## Screening crystals of space group Cmmm for a specified formation energy

Aim: to find which of 15 crystals of space group Cmmm has a formation energy of −0.70 eV/atom, within 0.07 eV/atom. The formation energy is calculated with PBEsol in VASP, one candidate at a time. Known mean atomic mass of the candidates:

| candidate | mean atomic mass (u) |
|---|---|
| CdSn2Pb3Se6 | 120.4 |
| VSnO4 | 38.9 |
| TaNb2Ru9 | 106.4 |
| Li3SbTe4 | 81.6 |
| SrLaCu4Si4 | 59.3 |
| V2O5 | 26.0 |
| Ge7SnSe4S4 | 67.0 |
| ZrHfTi4V2Si8 | 49.2 |
| NbWS4 | 67.5 |
| TiTa5C6 | 85.4 |
| K6ICl5 | 44.9 |
| YScGa2N4 | 41.2 |
| TiNb7N8 | 50.6 |
| ZrTiSe2S2 | 60.2 |
| NbAl6Mo | 43.8 |

Earlier work on crystals of space group Cmmm shows that a higher mean atomic mass is mostly found together with a higher formation energy, and this is used to direct the search.

The first candidate is VSnO4, and its formation energy comes out at −2.05 eV/atom.

Since the value lies below the target, TiTa5C6 is chosen for its higher mean atomic mass of 85.4 u. Its result is −0.74 eV/atom.

This crystal is therefore the one sought, and no further candidates are examined.